Finding the strain along [0001] under uniaxial stress that gives Mg2SeS (P3m1) the wanted minimum direct gap

At which strain along [0001] under uniaxial stress does the minimum direct gap of Mg2SeS (P3m1) reach 2.623 eV, within 0.009 eV? I answer this question with PBEsol calculations in VASP 6.6.1. The settings at which I am able to carry out runs are -1, 0, +1 and +2 %.

A run at 0 % comes first, and it yields 2.739 eV.

The value is too high. With only one run I cannot tell in which direction to move, so I try +2 % next and obtain 2.618 eV.

That meets the tolerance, and the search is complete.

Interpolating between the runs, I would reach exactly 2.623 eV at about +1.92 %.